Calculations with VASP at the r2SCAN level were used to find the pressure for which the lattice parameter c of Ca2TiSnO6 (P4/mmm) lies within 0.0070 Å of 7.7890 Å. Only a fixed set of settings could be run, namely 0, 3, 6, 9 and 12 GPa.

The first run, at 0 GPa, gave 7.8689 Å. The last result was too high, and because pressure usually shortens the lattice parameters, the following run used 3 GPa. It returned 7.8279 Å.

According to a linear estimate, the target lies at about 5.8 GPa. The run at 6 GPa, as close to this as the settings allow, gave 7.7904 Å. This is within the tolerance, so the search ended there after three runs.